Here we search 11 crystals that contain oxygen for a Debye temperature of 302.73 K, allowing 10.00 K. The calculations use SevenNet-l3i5+D3(BJ) in SevenNet 0.13.0 and treat one candidate at a time. The table below summarizes the volume per atom of each candidate, taken from earlier calculations.

```
candidate            volume per atom (Å³)
Sc3SbO6 (R3)                        12.45
ZrHfSn2O8 (C222)                    14.20
Sr2Ca2BiSbO (I4mm)                  27.65
Sc3InO6 (R3)                        12.07
Na2InH4O4F (P4/nmm)                 12.40
AlGaCu2O4 (P-3m1)                   10.50
Zn4SiSnO8 (I-4)                     12.63
HfO2 (Pca2_1)                       11.09
NaLiNbSbO6 (R3)                     11.31
SrHf2PbO6 (Pmm2)                    14.16
HfSiO4 (P2)                         15.26
```

To choose among the candidates, we use a trend seen in earlier results for crystals that contain oxygen: those with a larger volume per atom mostly show a lower Debye temperature. The first candidate is NaLiNbSbO6, and its Debye temperature comes out as 596.74 K. We are above the target, and a crystal with a larger volume per atom comes next: Sr2Ca2BiSbO, at 27.65 Å³. Its result is 221.03 K. That lies below the target, so we look for a smaller volume per atom. The choice is HfSiO4, whose volume per atom is 15.26 Å³, and the result is 224.53 K. This is too low, so we turn to a crystal with a smaller volume per atom: Na2InH4O4F, whose volume per atom is 12.40 Å³. It gives 299.74 K. This crystal is the one we were looking for, so the search ends here.